## Searching crystals of space group C2 for a chosen formation energy

We searched 13 crystals of space group C2 for one with a formation energy of -0.333 eV/atom, within 0.060 eV/atom, computing the formation energy of each candidate in turn with vdW-DF-C09 in SIESTA 5.4.2.

Earlier calculations give the volume per atom of each candidate, listed below.

```
candidate   volume per atom (Å³)
NiGeP2Se6                   22.9
NiSnP2Se6                   23.8
Mg10GeBi                    22.6
CdGe2SnO7                   13.1
ZnGe2SnO7                   12.5
Mg10GaBi                    22.7
In2Cu2SeS3                  22.0
Mg10AlBi                    22.7
MgGe2SnO7                   12.5
Sc2BiSbS4                   23.8
TiNiP2Se6                   22.2
Ga2Cu2SeS3                  19.5
Al2Cu2SeS3                  19.2
```

In earlier results for crystals of space group C2, the formation energy was mostly higher where the volume per atom was larger. The search uses this as a guide.

We started with Mg10AlBi, which gives -0.019 eV/atom.

The result exceeds the target, so the next choice was Ga2Cu2SeS3, with its smaller volume per atom of 19.5 Å³. It gives -0.654 eV/atom.

A linear estimate from the last two results points to a volume per atom of about 21.1 Å³. Among those left, In2Cu2SeS3 (22.0 Å³) is closest, with a result of -0.557 eV/atom.

Since the result is too low, we chose Mg10GeBi, whose volume per atom is larger at 22.6 Å³, and obtained -0.045 eV/atom.

Too high, so a smaller volume per atom was needed next. TiNiP2Se6, with a volume per atom of 22.2 Å³, yields -0.323 eV/atom.

This is within the tolerance, so the crystal sought has been found after five runs.